The aim was to find the pressure at which BaCaSeO (P4/mmm) attained a lattice parameter a of 3.959 Å within 0.005 Å. Calculations were performed with PBE in Quantum ESPRESSO. Only the settings 0, 1.5, 3 and 4.5 GPa were available for the calculations.

The first run, at 1.5 GPa, gave 3.974 Å. The result was too high, so the next setting was taken on the side indicated by the relation that pressure usually shortens the lattice parameters. 3 GPa was then calculated, giving 3.948 Å. Although the target of 3.959 Å lay between the results for the neighbouring settings 1.5 GPa and 3 GPa, neither was within the tolerance, and the search therefore found no suitable setting. The best result was 3.948 Å, for 3 GPa. Interpolating linearly between the two gave an estimate of about 2.4 GPa.